Calculations with PBEsol+DMFT, run in w2dynamics, are used here to find the pressure that brings the maximum lasting d-shell moment of Mn3Ge (P6_3/mmc) to 1.45 μB within 0.02 μB. Before these calculations, the crystal structures had been relaxed with PBEsol. The calculations assume a paramagnet at 600 K. Not every setting is open to calculation. Runs can be carried out at 0, 4, 8, 12 and 16 GPa only.

Starting at 0 GPa, the calculation gives 1.54 μB. With the first run at a limit of the range and its value too high, the remaining candidates all lie on one side. Trying 8 GPa next gives 1.35 μB. A linear estimate puts the target at about 3.8 GPa. With 4 GPa as the closest available setting, the calculation returns 1.45 μB. This run at 4 GPa gives 1.45 μB, close enough to 1.45 μB. The search took three runs.